The question was which of 11 crystals that contain germanium had a minimum direct gap of 4.5 eV, within 0.1 eV. The minimum direct gap was calculated for one candidate at a time with PBE in VASP 6.6.1. The mean nearest-neighbour distance of each candidate, known from earlier calculations, was as follows.

<table>
<tr><th>candidate</th><th>structure</th><th>mean nearest-neighbour distance (Å)</th></tr>
<tr><td>CsGeIBr2</td><td>P4/mmm</td><td>3.0849</td></tr>
<tr><td>K4GeCS6</td><td>P-62m</td><td>2.3685</td></tr>
<tr><td>HfTi2GeO8</td><td>Cm</td><td>1.9390</td></tr>
<tr><td>HfGe3O8</td><td>Immm</td><td>1.9290</td></tr>
<tr><td>ScAuGe</td><td>half-Heusler</td><td>2.7211</td></tr>
<tr><td>GeC2O6</td><td>C2</td><td>1.4305</td></tr>
<tr><td>RbKAl2Ge2O8</td><td>P3</td><td>1.9428</td></tr>
<tr><td>In4GeO8</td><td>C2/m</td><td>2.0298</td></tr>
<tr><td>ZrSi2GeO8</td><td>I-4</td><td>1.7271</td></tr>
<tr><td>SiGe3O8</td><td>C2/m</td><td>1.8421</td></tr>
<tr><td>BaSr2MgGe2O8</td><td>P-3m1</td><td>1.9541</td></tr>
</table>

The choice of candidates followed earlier results for crystals that contain germanium, in which a larger mean nearest-neighbour distance mostly came with a smaller minimum direct gap. The search began with ZrSi2GeO8, which gave 2.2 eV. A candidate with a smaller mean nearest-neighbour distance was needed because the result was too low. GeC2O6, with 1.4305 Å, gave 4.5 eV. As this crystal met the target of 4.5 eV, it was taken as the result of the search.